## Density of Ge (diamond) as a function of pressure

The question is: what pressure brings the density of Ge (diamond) to 5.57 g/cm³, to within 0.03 g/cm³? The calculations use PBEsol in VASP. For this question, the set of allowed settings is fixed: 0, 2, 4 and 8 GPa.

The first setting tried is 0 GPa, which gives 5.29 g/cm³. At this point the result is too low. It is known that pressure raises the density. Applying this, the next setting is 2 GPa, and the run gives 5.44 g/cm³. A linear estimate from the last two runs puts the target near 3.7 GPa. We use the closest available setting, 4 GPa. It gives 5.57 g/cm³. This result is within the tolerance, and the search ends after three runs.